### Which of the films with (11-20) faces has the surface energy we want?

The search here runs through 11 films with (11-20) faces, looking for a surface energy of 1.6 J/m² within 0.1 J/m². Each candidate is calculated in turn with PET-OMat-S, using UPET 0.3.1. The table below lists the mean nearest-neighbour distance of each candidate, taken from earlier calculations.

```
candidate,crystal structure,film,mean nearest-neighbour distance (Å)
ScB2(11-20),P6/mmm,10.9 Å,1.99
Ti2CN(11-20),R-3m,7.6 Å,2.06
AlWCN(11-20),P3m1,7.8 Å,1.92
InAlSb2(11-20),P3m1,6.7 Å,2.73
Ge7C(11-20),P3m1,3.8 Å,2.26
HfTiVN3(11-20),P3m1,7.7 Å,2.01
CoAg(11-20),R-3m,8.1 Å,2.51
Mg4Se3S(11-20),P-6m2,4.5 Å,2.52
Pb2TeS(11-20),R-3m,8.9 Å,2.85
PbS(11-20),P6_3mc,4.1 Å,2.70
Ga2BiSb(11-20),R3m,4.5 Å,2.69
```

Previous results offer a hint for films with (11-20) faces: where the mean nearest-neighbour distance is larger, the surface energy is mostly lower.

To begin, Ge7C(11-20) is calculated. Its surface energy is 0.5 J/m².

Below the target, then. Next in line is AlWCN(11-20), chosen for its smaller mean nearest-neighbour distance of 1.92 Å, and it gives 1.6 J/m².

That matches the target of 1.6 J/m², so this crystal is the one sought.